The question is at which biaxial strain in the (001) plane the density of TiPtSi2 (P2_1/m) equals 7.89 g/cm³, to within 0.01 g/cm³. It is answered by WC calculations carried out in SIESTA. Runs are available only at the following settings: 0, +0.75, +1.5 and +2.25 %.

The first run is made at 0 % and gives 8.00 g/cm³.
As stretching a crystal usually lowers its density, a value that is too high indicates on which side to continue. The next run uses +1.5 % and yields 7.88 g/cm³.
This meets the target: at +1.5 % the value is 7.88 g/cm³. The search used two runs.